This entry records a search for the pressure at which TiMoS4 (P-6m2) has a mean nearest-neighbour distance of 2.3833 Å, to within 0.0010 Å. All runs use PBE+D3(BJ) in VASP 6.6.1. The accessible settings are limited to 0, 2, 4 and 6 GPa, and the answer is therefore confined to these values.

The first run, at 0 GPa, gave 2.4082 Å.
It is known that pressure usually brings the atoms closer together. As the present value is too high, the search moved to 2 GPa, which gave 2.3991 Å.
A straight line through the last two runs reaches the target at about 5.5 GPa. The nearest available setting, 6 GPa, gave 2.3832 Å.
The target is thus met within the tolerance, and the search concludes.